**Search over pressure for a chosen mean nearest-neighbour distance of SrZrTi2O6 (P4/mmm)**

For SrZrTi2O6 (P4/mmm), the pressure giving a mean nearest-neighbour distance of 2.0519 Å, to within 0.0020 Å, was sought through a series of calculations with MACE-MPA-0 in MACE. Calculations could be carried out only at 0, 4, 8 and 12 GPa.

Starting at 0 GPa, the calculation returned 2.0866 Å. It was known that pressure usually brings the atoms closer together. As the value was too high, 8 GPa was chosen next, and it gave 2.0621 Å.

A straight line through the last two runs reached the target at about 11.3 GPa. The nearest available setting, 12 GPa, gave 2.0513 Å. This lay within the tolerance, and no further settings were tried.